**Searching crystals of space group I4/mmm for a given mean nearest-neighbour distance**

Using the unnamed code with PBEsol, the mean nearest-neighbour distance is calculated for one of 10 crystals of space group I4/mmm after another, until one comes within 0.0300 Å of 2.0929 Å. The mean atomic mass of each candidate is already known and listed below.

\begin{tabular}{lr}
\hline
candidate & mean atomic mass (u) \\
\hline
La2Co2Se2O3 & 67 \\
K4I2BrCl & 66 \\
NbAu2 & 162 \\
Al3Os2 & 92 \\
VCo2Ge2 & 63 \\
Cd5Te4Se & 115 \\
Zr4CN2 & 58 \\
FeNi3 & 58 \\
SrCu2Ge2 & 72 \\
NbRu2N3 & 56 \\
\hline
\end{tabular}

As a guide, earlier results show that crystals of space group I4/mmm with a higher mean atomic mass mostly have a larger mean nearest-neighbour distance.

1. A first calculation for FeNi3 yields a mean nearest-neighbour distance of 2.4650 Å.
2. That is too high, so the next candidate has a lower mean atomic mass: NbRu2N3, with 56 u. It gives 2.0913 Å.

This crystal is within the tolerance, and the search is complete.